The goal is a formation energy of -2.69 eV/atom, within 0.10 eV/atom. We test 11 crystals that contain tantalum one by one, using SevenNet-0 in SevenNet.

We already know the mean atomic mass of all candidates. The table shows it.

| candidate | structure | mean atomic mass (u) |
|---|---|---|
| Ta2W2Si5Ge3 | Pm | 91 |
| Ta2NbGe6 | C222 | 99 |
| TiTaW2 | P4mm | 149 |
| TiTaSi4 | Pmma | 57 |
| TaW2N3 | Immm | 98 |
| ScTaN2F2 | P-4m2 | 49 |
| Ba2LaTaO6 | Pmm2 | 69 |
| TaAlO4 | Cmc2_1 | 45 |
| Ta2NbP3 | Amm2 | 91 |
| TaAg4 | I4/m | 122 |
| Ba3TiTa2O9 | P-3m1 | 64 |

For crystals that contain tantalum, mean atomic mass and formation energy mostly rise together in earlier results. A higher mean atomic mass therefore suggests a higher formation energy.

We start with ScTaN2F2. It gives -2.21 eV/atom. Since the value is too high, we try TaAlO4. Its mean atomic mass of 45 u is lower. The result is -2.75 eV/atom. This crystal matches the target of -2.69 eV/atom. No further candidates are needed.